The question was at which biaxial strain in the plane normal to [111] the volume per atom of BaTe (rock salt) reaches 44.8 Å³, to within 0.1 Å³. I've tried to answer it with PBE calculations in the unnamed code. The set-up only allows runs at -0.83, 0, +0.42 and +1.67 %, so I can't check any intermediate values.

Starting at 0 %, I obtained 44.1 Å³. Because stretching a crystal usually gives it more volume, a value that is too low tells you which side of the range to search. I therefore went to +0.42 % and got 44.3 Å³.

Fitting a straight line to the last two runs points to about +1.47 %. The run at +1.67 %, as close to that as the settings allow, gave 44.8 Å³. That falls within the tolerance, so no further runs were needed.

All the runs are set out below in chronological order.

| strain (%) | volume per atom (Å³) |
|---|---|
| 0 | 44.1 |
| 0.42 | 44.3 |
| 1.67 | 44.8 |